**Search over pressure for a target minimum direct gap of MgZrF6 (Fm-3m)**

At which pressure does the minimum direct gap of MgZrF6 (Fm-3m) reach 7.454 eV, within 0.030 eV? PW91 calculations in FLEUR are used to find out. Structure relaxation had been done beforehand with PBE. Calculations are available only at 0, 5, 10 and 20 GPa.

At 0 GPa, the first calculation yields 6.798 eV.

Too low a value from the first run, made at the outermost setting, leaves one side to search. Running 5 GPa next yields 6.997 eV.

By a linear estimate, the target lies at about 16.5 GPa. The next run uses 20 GPa, the nearest available, and gives 7.456 eV.

That matches the target of 7.454 eV within the tolerance, and the search stops here.